Adjustment of strain along [111] under uniaxial stress to reach a set density for Si3SnC4 (P-43m)

For Si3SnC4 (P-43m), the strain along [111] under uniaxial stress giving a density of 4.61 g/cm³, to within 0.01 g/cm³, was sought through a series of calculations with PBEsol in VASP. Only the settings -3.6, -2.4, -1.2 and 0 % were open to calculation.

The run at 0 % came first and gave 4.49 g/cm³. The result up to this point was too low. Because stretching a crystal usually lowers its density, the setting was changed to -1.2 %. This gave 4.53 g/cm³. A linear estimate from the last two runs gave about -3.6 %, and the calculation was therefore made at -3.6 %, the nearest setting, yielding 4.61 g/cm³. This lay within the tolerance, and no further settings were tried.

All runs were recorded in the table below, in the order in which they were carried out.

```
strain (%)	density (g/cm³)
0	4.49
-1.2	4.53
-3.6	4.61
```